**Lattice parameter c of SrTi2SnO6 (P4/mmm) as a function of pressure**

We look for the pressure that brings the lattice parameter c of SrTi2SnO6 (P4/mmm) to 7.773 Å. A deviation of 0.003 Å is allowed. The method is AM05, in VASP. The available settings are 0, 1.5, 3 and 4.5 GPa, and no others.

First run: 0 GPa. Result: 7.812 Å. The current value is too high. Physics tells us that pressure usually shortens the lattice parameters. This points to 1.5 GPa, which gives 7.791 Å. The last two runs give a straight line. It reaches the target at about 2.8 GPa. We run at 3 GPa, the nearest setting, and get 7.771 Å. This meets the target 7.773 Å. No further runs are needed.